At which pressure does Li2O (antifluorite) have a density of 2.115 g/cm³, within 0.010 g/cm³? We answer this question with PBEsol calculations in VASP. For this question, the available settings are 0, 2.5, 5 and 10 GPa, and we cannot compute any values in between.

The first run, at 0 GPa, gives 2.058 g/cm³. So far the result is too low. We know that pressure raises the density. This points to 5 GPa, which yields 2.171 g/cm³. A linear estimate from the last two points puts the target at about 2.5 GPa. The closest setting available is 2.5 GPa, and it yields 2.117 g/cm³. This meets the target of 2.115 g/cm³ within the tolerance, and the search finishes after three runs.

To keep track of the steps, the table below sets out every run in the order in which it happens.

| pressure (GPa) | density (g/cm³) |
|---|---|
| 0 | 2.058 |
| 5 | 2.171 |
| 2.5 | 2.117 |